# Which biaxial strain in the (001) plane gives Ni2Pd2SiGe3 (Pm) the volume per atom we want

At what biaxial strain in the (001) plane does the volume per atom of Ni2Pd2SiGe3 (Pm) come to 14.83 Å³ (within 0.03 Å³)? To find out, we ran PET-OMat-S calculations in UPET. Only a fixed set of settings is available for runs, namely -3, -1.5, 0, +1.5 and +3 %.

The first run, at -3 %, gives 14.52 Å³.

The value so far is too low. Since stretching a crystal usually gives it more volume, the next setting to try is 0 %, and it gives 14.84 Å³.

This is close enough to 14.83 Å³: 0 % gives 14.84 Å³. That makes two runs altogether.

Interpolated between the runs, exactly 14.83 Å³ falls at about -0.09 %.